For SiSnC2 (P3m1), the biaxial strain in the (0001) plane is sought at which the volume per atom equals 13.33 Å³ to within 0.03 Å³. The calculations use RPBE+D3 in GPAW. The available settings are limited to -2.25, -1.5, -0.75 and 0 %, and no runs can be made at other values.

Starting at -0.75 %, the result is 13.13 Å³. The value obtained is too low. Physically, stretching a crystal usually gives it more volume. The search accordingly proceeds to 0 %, with a result of 13.31 Å³. This value meets the tolerance, and no further runs are needed.